## Finding the biaxial strain in the (0001) plane that gives ZnTe (wurtzite) a set mean nearest-neighbour distance

The biaxial strain in the (0001) plane is sought at which the mean nearest-neighbour distance of ZnTe (wurtzite) comes to 2.628 Å (tolerance 0.002 Å). Method: PBEsol in VASP 6.6.1. Runs can be made at -1.5, 0, +1.5 and +3 % only.

At +3 %: 2.642 Å.
Stretching a crystal usually moves its atoms apart. With the value too high, the search moves to +1.5 %, which gives 2.638 Å.
The last two runs, joined by a straight line, point to about -2.2 %. At -1.5 %, the closest available, the result is 2.605 Å.
A straight line through the last two runs reaches the target near +0.6 %. The nearest available setting, 0 %, gives 2.627 Å.
The result is close enough to 2.628 Å, so the search is complete after four runs.

Each run described so far appears below, first to last.

\begin{tabular}{lr}
\hline
strain (\%) & mean nearest-neighbour distance (Å) \\
\hline
3 & 2.642 \\
1.5 & 2.638 \\
-1.5 & 2.605 \\
0 & 2.627 \\
\hline
\end{tabular}